Screening crystals of space group Pm by minimum optical phonon frequency

Among 9 crystals of space group Pm, one with a minimum optical phonon frequency of 36 cm⁻¹ (tolerance 2 cm⁻¹) is sought. Each candidate is calculated separately, PET-MAD-S 1.6 in UPET 0.3.1. From earlier calculations, the volume per atom of each candidate is known:

```
candidate   volume per atom (Å³)
ZrTaSiGe                    16.8
In8Sb3P5                    29.0
In3Ag3PbSb                  24.4
Zn4TeSe2S                   23.3
Si11Sn5                     24.3
ZrHfTaSi                    19.2
GaAuAsP                     21.9
CuAg5Sb2                    18.7
HfTi2TaSi8                  14.7
```

In earlier results for crystals of space group Pm, volume per atom and minimum optical phonon frequency mostly move in opposite directions: a larger volume per atom goes with a lower minimum optical phonon frequency. The next candidate is chosen on that basis.

The first candidate is ZrHfTaSi. Its minimum optical phonon frequency comes out as 49 cm⁻¹. Too high, so a crystal with a larger volume per atom is next: GaAuAsP (volume per atom 21.9 Å³). It gives 35 cm⁻¹. This crystal matches the target within the tolerance, which ends the search after two runs.